Runs with PBEsol in Quantum ESPRESSO were made to find the biaxial strain in the (001) plane at which La4Mn3FeSi4 (Pmm2) had a density of states near the Fermi level of 0.870 states/eV per atom, within 0.008 states/eV per atom. Calculations could be carried out only at -3, -1.5, 0, +1.5 and +3 %.

Starting at -3 %, the calculated value was 0.827 states/eV per atom.

A value that was too low came from the first run, which had used the setting at the end of the range. The search therefore continued with 0 % on the only side left, and this run gave 0.870 states/eV per atom.

This value was accepted as within the tolerance, which ended the search.